# Identifying, among crystals of two elements, a crystal of given Young's modulus

The aim is to identify, among 12 crystals of two elements, a crystal whose Young's modulus is 100.44 GPa within 6.00 GPa. Candidates are calculated sequentially with MEAM, using LAMMPS. Values of mean nearest-neighbour distance for the candidates, as obtained in earlier calculations, are collected below.

```
candidate  structure  mean nearest-neighbour distance (Å)
FeCo3          P-3m1                               2.4916
LiMg       CsCl type                               2.9505
Co5Pd3         P-6m2                               2.5336
AlN        rock salt                               2.0456
Ni4Pd           C2/m                               2.5001
CoCu3           Pmmm                               2.5285
CoCu         WC type                               2.5147
Al7Co           P2/m                               2.6991
Pd4Mo           I4/m                               2.7487
Co7Ni          Fm-3m                               2.4982
Co2Cu           C2/m                               2.5009
CoCu2       fluorite                               2.3884
```

Earlier results for crystals of two elements show that those with a larger mean nearest-neighbour distance mostly have a lower Young's modulus. This guides the choice of candidates. Starting with LiMg, the calculated Young's modulus is 35.04 GPa. This is below the target, so a crystal with a smaller mean nearest-neighbour distance is taken next: Al7Co, with a mean nearest-neighbour distance of 2.6991 Å. It gives 101.49 GPa. This meets the target within the tolerance, and the crystal sought is thus identified.